The task is to find, among 9 crystals that contain boron, a crystal with a density of 10.30 g/cm³, to within 0.30 g/cm³, calculating one candidate at a time with PBEsol in ABINIT. For every candidate the mean atomic mass is already known, and here it is:

| candidate | structure | mean atomic mass (u) |
|---|---|---|
| WMoB4 | P-3m1 | 53.84 |
| YB2 | P6/mmm | 36.84 |
| Al2BP3 | P3m1 | 26.28 |
| LiBC | P6_3/mmc | 9.92 |
| AlBSb2 | R3m | 70.33 |
| BaIr2B2 | I4/mmm | 108.68 |
| AlGaBN3 | P3m1 | 24.92 |
| InB3N4 | P-43m | 25.41 |
| B4P3N | P-43m | 18.77 |

We lean on earlier results for crystals that contain boron here, which show that those with a higher mean atomic mass mostly also have a higher density.

The first candidate is WMoB4, with a density of 9.87 g/cm³. Since that is too low, AlBSb2, with a higher mean atomic mass of 70.33 u, is next. Result: 5.01 g/cm³. That went the wrong way: AlBSb2 takes us further from the target, which shows the mean atomic mass alone doesn't decide it. We keep going. We're below the target, so we pick BaIr2B2, whose mean atomic mass of 108.68 u is higher. That gives 10.38 g/cm³. That matches the target of 10.30 g/cm³, so this is the crystal the search was after.